Which of 9 crystals that contain tin has an effective electron mass of 0.484 mₑ, within 0.020 mₑ? The effective electron mass is calculated with PBE in VASP, one candidate at a time. All calculations start from structures relaxed with LDA. The table below lists the band gap of each candidate from earlier calculations.

\begin{tabular}{lrr}
\hline
candidate & structure & band gap (eV) \\
\hline
Cd4SnSeS4 & I-4m2 & 0.7 \\
SiGeSnO6 & P2 & 3.1 \\
SiSnCO6 & P2 & 2.8 \\
TaSn2BiO6 & I4/m & 1.1 \\
SiSnPbO6 & P2 & 1.7 \\
TiSnPb2O6 & Pmm2 & 2.5 \\
SiGeSn2O8 & I-4 & 2.0 \\
HfSiSnO6 & P2 & 3.7 \\
Sr2HfSnO6 & I4/m & 4.6 \\
\hline
\end{tabular}

Since earlier results for crystals that contain tin mostly pair a larger band gap with a larger effective electron mass, the candidates are chosen accordingly.

The search begins with SiGeSn2O8. Its effective electron mass is 0.230 mₑ.

Being below the target, this calls for a larger band gap. SiGeSnO6, at 3.1 eV, gives 0.487 mₑ.

With a result inside the tolerance, this is the crystal sought, found after two runs.